### Finding a crystal with a given Young's modulus among crystals that contain tellurium

Among 15 crystals that contain tellurium, the task is to identify a crystal whose Young's modulus equals 161.70 GPa within 1.00 GPa. Each candidate in turn is calculated with PET-OMAD-S in UPET 0.3.1. Earlier calculations provide the volume per atom of each candidate, and the table below summarises them.

| candidate | volume per atom (Å³) |
|---|---|
| Ba2ZnTeO6 (Fm-3m) | 13.685 |
| Zn4HgTe5 (R3m) | 29.274 |
| La3Te2S (I4/mmm) | 29.999 |
| Ge3SnTe4 (C2/m) | 26.857 |
| AlAgTe2 (I-42d) | 30.014 |
| Cd4Te2SeS (R3m) | 30.152 |
| Ba2TeSe (P4/mmm) | 38.773 |
| SrGeTeS6 (P-31c) | 24.441 |
| SrHfSb2Te2 (P4mm) | 27.494 |
| Zn2Cd2TeSe3 (R3m) | 26.615 |
| Cd8TeSe3S4 (P3m1) | 27.091 |
| ZnCdTe2 (R3m) | 31.074 |
| Cd7HgTe2Se6 (Amm2) | 29.653 |
| Zn2Cd2TeSe2S (P2) | 25.648 |
| YTe (rock salt) | 27.947 |

For crystals that contain tellurium, it is known from earlier results that the volume per atom and the Young's modulus mostly move in opposite directions: those with a larger volume per atom tend to have a lower Young's modulus. This served as a guide in choosing. The first calculation is made for ZnCdTe2 and gives 47.59 GPa. Since the result lies below the target, the next candidate should have a smaller volume per atom. This is Ba2ZnTeO6, with 13.685 Å³, and its calculation gives 161.91 GPa. With this result the search is complete: this crystal is the one that was looked for, and it took two runs to find it.